### The density of states near the Fermi level of Nb4W3Mo (Pm) as a function of biaxial strain in the (001) plane

The aim is to find the biaxial strain in the (001) plane that brings the density of states near the Fermi level of Nb4W3Mo (Pm) to 0.592 states/eV per atom, to within 0.004 states/eV per atom. Calculations use r2SCAN in GPAW. Runs can only be done at -4.5, -3, -1.5 and 0 %.

A first run at 0 % returns 0.633 states/eV per atom. Because the first run already sat at one end of the range and came out too high, the search can only move to one side. With -1.5 %, the result is 0.594 states/eV per atom. This lies within the tolerance of the target, so the search ends after two runs.